The question is which of 14 crystals of space group C2 has a formation energy of -0.4730 eV/atom, within 0.1000 eV/atom. The formation energy is calculated for one candidate at a time with r2SCAN in VASP.

The mean nearest-neighbour distance of each candidate is known from earlier calculations and is listed below.

| candidate | mean nearest-neighbour distance (Å) |
|---|---|
| CsRb3Ga4S8 | 2.6006 |
| RuMo | 2.6323 |
| Ag3Au2Pt | 2.8563 |
| Ti2TaAl2W3 | 2.5690 |
| Ti3NbSi4Ge4 | 2.5500 |
| Si8Ge7C | 2.2416 |
| Li4ZrTiO6 | 2.0104 |
| Nb4As3N | 2.4564 |
| Zn4SiSn3As8 | 2.4387 |
| TaNb2Al2W3 | 2.6045 |
| Ge7Pb5 | 2.7360 |
| Mg2CdHg3Te6 | 2.8183 |
| Y3Sc3Ta2O14 | 2.0452 |
| Mg10GaTl | 3.0643 |

Earlier results for crystals of space group C2 show that those with a larger mean nearest-neighbour distance mostly have a higher formation energy. This guides the choice of candidates. The first candidate is Nb4As3N, with a calculated formation energy of -0.6228 eV/atom. Because the result lies below the target, the choice falls on a crystal with a larger mean nearest-neighbour distance, namely Ti3NbSi4Ge4 (2.5500 Å). The calculated value is -0.4416 eV/atom. This lies within the tolerance, and the crystal is accordingly the one being looked for.